# Search among crystals that contain cobalt for a target density

Search over 9 crystals that contain cobalt for a density of 9.2 g/cm³, to within 0.1 g/cm³. Calculations: MACE-MPA-0 in MACE 0.3.16, one crystal at a time.

Before starting, the mean atomic mass of each crystal is available, as follows.

```
candidate	mean atomic mass (u)
Co5Si3Ge2 (P2/m)	52.42
Co2Ir (C2/m)	103.36
CoCuAg (P3m1)	76.78
Fe2Co3Ni3 (Fmmm)	58.07
Mn2FeCo (F-43m)	56.16
CoMo (Pmma)	77.44
Al2CoNi (Heusler)	42.90
Ti3Co7Mo3 (R3m)	64.92
Co3Bi2P2 (C2/m)	93.82
```

Within crystals that contain cobalt, earlier results suggest that a higher mean atomic mass mostly means a higher density. Candidates picked with that in mind. The first crystal calculated is Al2CoNi, giving 6.0 g/cm³. The value is too low, so the next pick has a higher mean atomic mass. CoCuAg, with 76.78 u, gives 9.2 g/cm³. Match found: this is the crystal that was looked for. Search closed.